We want to find the biaxial strain in the (001) plane that brings the strain normal to the plane of Ba2Mn2BiSb3 (Immm) to 2.157 %, give or take 0.300 %, using PET-OMat-S in UPET 0.3.1. Runs can be done at -3, -1.5, +1.5 and +3 %, but not at any setting in between or beyond.

The search begins at +3 %, with a result of -2.420 %. The value we have is too low, and we know that a crystal that is stretched in a plane usually gets thinner across it. That points us to -1.5 %. This run gives 1.410 %.

A linear estimate from the last two runs points to about -2.4 %. We use -3 %, the nearest setting we can run, and obtain 2.899 %. No setting hits the target. The target of 2.157 % lies between the results for -3 % and -1.5 %, which are neighbouring settings, but neither is close enough. The nearest is -3 % with 2.899 %. A straight line between the two results reaches the target at about -2.3 %.